Searching crystals that contain oxygen for a target refractive index

This search covers 12 crystals that contain oxygen. The goal is a refractive index of 2.143 within 0.030, and we calculate candidates one at a time using PBEsol in Quantum ESPRESSO 7.5. The geometries come from an earlier relaxation with LDA.

From earlier calculations, the minimum direct gap is already known for every candidate:

```
candidate         structure  minimum direct gap (eV)
SiO2                 rutile                      5.7
MgO             zinc blende                      3.7
AlAgO2                 R-3m                      2.2
LiAlO2                 R-3m                      6.9
BaTiO3                 P4mm                      2.1
K2TaNbO6              Fm-3m                      1.8
GeO2                 rutile                      1.9
BaTiO3                 Amm2                      2.3
BaTiO3                  R3m                      2.4
BaTiO3     cubic perovskite                      1.9
BaZrO3     cubic perovskite                      3.4
HfO2                 rutile                      4.1
```

Among crystals that contain oxygen, a larger minimum direct gap has mostly gone with a lower refractive index in earlier results. We use that to guide the choice.

First up is BaTiO3 (cubic perovskite), with a refractive index of 2.595.

Being too high, this points towards a larger minimum direct gap. The candidate HfO2, with a minimum direct gap of 4.1 eV, gives 2.147.

The calculation for HfO2 gives 2.147 and meets the target. The search took two runs.